Suppose we want the volume per atom of AlAgS2 (P3m1) to be 18.15 Å³, within 0.01 Å³. At which strain along [11-20] under uniaxial stress does this happen? We find out through calculations with WC, run in SIESTA 5.4.2. Only -1, -0.5, 0, +0.5 and +1 % are available as settings for the runs, and any answer must be chosen from among them.

At 0 %, the starting point of the search, the result is 18.20 Å³.

Because the current value is too high, we need to push it the other way. Here a basic physical fact helps: stretching a crystal usually gives it more volume. Following it, we choose -0.5 % and obtain 18.15 Å³. That result is close enough to the target, 18.15 Å³, and the search ends after two runs.